**Searching crystals that contain cadmium for a target band gap**

We screened 13 crystals that contain cadmium for a band gap of 0.757 eV, within 0.100 eV, by calculating one candidate at a time with r2SCAN in VASP. For each candidate, the mean nearest-neighbour distance had been obtained in earlier calculations. These values are shown below.

```
candidate      structure  mean nearest-neighbour distance (Å)
Mg3Zn2Cd3S8           Pm                               2.4102
Cd5Te4Se          I4/mmm                               2.9320
GaCdAsSe             R3m                               2.5023
ZnCdHgSe3           P3m1                               2.5594
MgCd4HgSeS5           Cm                               2.5234
AlGa3Cd2Se8           C2                               2.4478
Li2CdPb          Heusler                               2.9501
Mg2Zn3Cd3O8           Pm                               2.0100
GaInCd4Ag2Se8       Amm2                               2.5634
CdF2              rutile                               2.2202
ZnCd3S4            P-43m                               2.4270
Cd4Te2SeS          P-42m                               2.6584
MgZnCd2O4             P1                               2.0246
```

Previous results on crystals that contain cadmium showed the mean nearest-neighbour distance and the band gap mostly moving in opposite directions, those with a larger mean nearest-neighbour distance having a smaller band gap. This guided the search.

We began with MgCd4HgSeS5, which gave 1.427 eV. To lower the result, we selected GaInCd4Ag2Se8, whose mean nearest-neighbour distance of 2.5634 Å was larger, and obtained 0.727 eV. This value fell within the tolerance, so the crystal was accepted and the search was concluded.